Locating the strain along [0001] under uniaxial stress that gives Y2SeO2 (P-3m1) a chosen density

Target: a density of 5.40 g/cm³ for Y2SeO2 (P-3m1), within 0.01 g/cm³. The setting varied is strain along [0001] under uniaxial stress, and each run uses LAK in VASP. Calculations are restricted to -2, -1, 0, +1 and +2 %, with no values in between.

At -2 %, the first result is 5.43 g/cm³. 0 % is chosen next because the value is too high and stretching a crystal usually lowers its density. It gives 5.38 g/cm³. Drawing a straight line through the last two results gives about -0.8 %, so the next run is at -1 %, the nearest setting. It gives 5.40 g/cm³. The result is close enough to the target, and no further runs are needed.